# Selection of a crystal by substitution energy from phosphorus-doped crystals

The question is which of 12 phosphorus-doped crystals has a substitution energy of 7.43 eV, within 0.20 eV. The substitution energy is calculated with PBEsol in the unnamed code, one candidate at a time. Values of the change in volume per atom from earlier calculations are available for all candidates and are given in the table.

\begin{tabular}{lrrr}
\hline
candidate & crystal structure & defect & change in volume (\%) \\
\hline
MgMoO4 & C2/m & P-doped, cell of 48 atoms & 4.52 \\
IrS2 & Pnma & P-doped, cell of 48 atoms & -0.22 \\
RuO2 & P4\_2/mnm & P-doped, cell of 24 atoms & 4.33 \\
In5AgSe4S4 & P-42m & P-doped, cell of 28 atoms & -1.25 \\
Ti8C5 & R-3m & P-doped, cell of 26 atoms & 4.28 \\
KCSN & Pbcm & P-doped, cell of 32 atoms & 4.19 \\
GeO2 & P3\_121 & P-doped, cell of 27 atoms & 0.25 \\
RbCd4As3 & R-3m & P-doped, cell of 32 atoms & -0.60 \\
AgBC4N4 & P-43m & P-doped, cell of 40 atoms & 2.12 \\
In2SeS2 & I4\_1md & P-doped, cell of 40 atoms & 0.57 \\
MgZn6CdO8 & Cm & P-doped, cell of 32 atoms & 3.11 \\
BeCd5Se3S3 & P3m1 & P-doped, cell of 48 atoms & -0.07 \\
\hline
\end{tabular}

For phosphorus-doped crystals, earlier calculations indicate that the substitution energy is mostly higher where the change in volume per atom is larger. The search made use of this.

1. The first candidate is P-doped In5AgSe4S4, whose substitution energy comes out as 1.48 eV.
2. As the value is below the target, P-doped MgMoO4 is chosen next for its larger change in volume per atom of 4.52 %, and it gives 7.34 eV.

This crystal is therefore the one that was sought, and the search ended there.